ZnPt (P4/mmm): finding the pressure that gives the wanted lattice parameter a

This entry records a search over pressure for ZnPt (P4/mmm). The target is a lattice parameter a of 2.7960 Å, within 0.0010 Å, and each run is an LDA calculation in GPAW 26.7.0. The available runs cover 0, 2.5, 5 and 7.5 GPa and nothing in between.

The run at 0 GPa comes out at 2.8130 Å. With the value too high, I used what is known from physics: pressure usually shortens the lattice parameters. That pointed me to 5 GPa, and the run gave 2.7959 Å. That is within the tolerance, so I ended the search here after two runs.